## The transverse speed of sound of crystals that contain tellurium and the search for a set value

We have 16 crystals that contain tellurium. We want one whose transverse speed of sound is 1.852 km/s, give or take 0.060 km/s. The transverse speed of sound comes from r2SCAN calculations in the unnamed code, one crystal after another.

Each candidate has a known mean atomic mass, as follows:

| candidate | structure | mean atomic mass (u) |
|---|---|---|
| La3Te2S | I4/mmm | 117.3 |
| Hg2TeSe | R3m | 151.9 |
| Pb4Te3Se | R3m | 161.3 |
| Au2HgSiTe4 | I-42m | 141.6 |
| In3Ag3Te5Se | Cm | 115.4 |
| HgTe | P3_221 | 164.1 |
| MgTe | NiAs type | 76.0 |
| Ga2CuAgTeSe3 | P1 | 84.4 |
| Cd4TeSe3 | P3m1 | 101.8 |
| In2TeSe | P4/mmm | 109.1 |
| ZnBeTeSe | P3m1 | 70.2 |
| FeTe2 | Pnnm | 103.7 |
| MgHgTe2 | R3m | 120.0 |
| ZrTe | NiAs type | 109.4 |
| BaZrTe3 | Pnma | 122.3 |
| GeSn2Te2Se2 | C2/m | 103.3 |

In crystals that contain tellurium, mean atomic mass and transverse speed of sound mostly move in opposite directions: a higher mean atomic mass goes with a lower transverse speed of sound. Earlier results show this, and we use it here.

1. The first candidate is In3Ag3Te5Se. Its transverse speed of sound comes out at 1.683 km/s.
2. The result is below the target. Next: a crystal with a lower mean atomic mass, namely In2TeSe (109.1 u). Result: 1.896 km/s.

The result is within the tolerance of the target. We have found the crystal.